Problem: find a crystal among 13 crystals that contain gold with an elastic constant C12 of 120 GPa, within 4 GPa. Method: calculate the elastic constant C12 with PET-MAD-S 1.6 in UPET, candidate by candidate. The volume per atom of the candidates, from earlier calculations, is as follows.

| candidate | volume per atom (Å³) |
|---|---|
| Ti6AuIr (Pm-3) | 16.147 |
| NaAu2 (cubic Laves) | 20.300 |
| Na2AuSn (F-43m) | 21.098 |
| ZrZn2AuPd4 (R-3m) | 15.806 |
| InCu2Au2Sn (I4mm) | 17.950 |
| CuAu6 (R-3m) | 17.019 |
| InAu2Sb (P-6m2) | 22.648 |
| LiCdAuSn (F-43m) | 19.015 |
| Sr2AuP (Heusler) | 26.370 |
| InAuSe2 (P3m1) | 28.083 |
| Cs2AuSbCl6 (P4/mmm) | 31.957 |
| LaGa3Au (I-4m2) | 20.187 |
| CuAuPd2Sn (P3m1) | 17.964 |

Among crystals that contain gold, a larger volume per atom mostly goes with a lower elastic constant C12, according to earlier results. We use this to choose the next candidate.

1. For the first candidate, Cs2AuSbCl6, the calculation gives 20 GPa.
2. To bring the value up, we pick a crystal whose volume per atom is smaller: CuAuPd2Sn, at 17.964 Å³. The result is 119 GPa.

This is the crystal we were looking for, so the search ends here.